## Screening crystals of three elements for a chosen volume per atom

The task is to find which of 10 crystals of three elements has a volume per atom of 20.56 Å³, within 0.90 Å³. The volume per atom is calculated for one candidate at a time, with PBEsol in Quantum ESPRESSO. The candidates and their known mean atomic mass are listed below.

| candidate | structure | mean atomic mass (u) |
|---|---|---|
| Pb6Te5Se | P-3m1 | 163.3 |
| TiNiO3 | R-3 | 30.9 |
| Cs3TlCl6 | Fm-3m | 81.6 |
| SrCd3F8 | Pm-3m | 48.1 |
| Li2ZrF6 | P-31m | 24.3 |
| LaPd2Si | R-3m | 95.0 |
| Hf5TiN6 | P4/mmm | 85.4 |
| CoNi3Pt4 | P4mm | 126.9 |
| HfCo6Si6 | P6/mmm | 53.9 |
| Mg2ZnPd | P4/mmm | 55.1 |

For crystals of three elements, earlier results link mean atomic mass and volume per atom. A higher value of one mostly comes with a higher value of the other. The choice of candidates follows this.

Candidate 1 is Cs3TlCl6, with a volume per atom of 37.94 Å³. The value is above the target. The next candidate should have a lower mean atomic mass. Li2ZrF6 has 24.3 u, and it gives 11.03 Å³. The last two results define a straight line. It reaches the target at a mean atomic mass of about 44.6 u. SrCd3F8 is nearest among those left, at 48.1 u, and it gives 13.75 Å³. This result is too low. A crystal with a higher mean atomic mass is therefore next. This is Mg2ZnPd, with a mean atomic mass of 55.1 u. It gives 16.10 Å³. The mean atomic mass of the wanted crystal is expected between 55.1 u and 81.6 u. This follows from the results so far and the rule used in the search. No untried candidate falls between these values. The search closes after four runs. The nearest result is that of Mg2ZnPd, at 16.10 Å³.